Screening crystals that contain yttrium for a given formation energy

The aim is to find, among 12 crystals that contain yttrium, a crystal whose formation energy is −1.7853 eV/atom within 0.1000 eV/atom. Each candidate is calculated in turn with PBEsol in VASP. The table lists the mean nearest-neighbour distance for each candidate, taken from earlier calculations.

```
candidate	structure	mean nearest-neighbour distance (Å)
Y2Al5N7	R-3m	2.1206
YSc3AlN5	R3m	2.2190
YP2	P6/mmm	2.5866
YAl4InN6	P3m1	1.9336
Lu2YScO6	R32	2.0763
Y2Pd2BiSb	R3m	2.8132
YNbSi4	I4/mmm	2.6314
LuYAl2O6	Imm2	1.9490
Y2Mg3Zn5	Amm2	2.6534
YScAl4N6	Pm	2.0905
YGaInSb3	C2/m	2.8648
YCoIr4	Cmmm	2.5690
```

Among crystals that contain yttrium, a larger mean nearest-neighbour distance mostly goes with a higher formation energy, according to earlier results. The choice of candidate follows this.

Calculated first, Y2Mg3Zn5 gives a formation energy of −0.1303 eV/atom. Too high, so the search moves to a smaller mean nearest-neighbour distance. YSc3AlN5, at 2.2190 Å, gives −1.8171 eV/atom. It is therefore the crystal that was sought, and no further candidates need checking.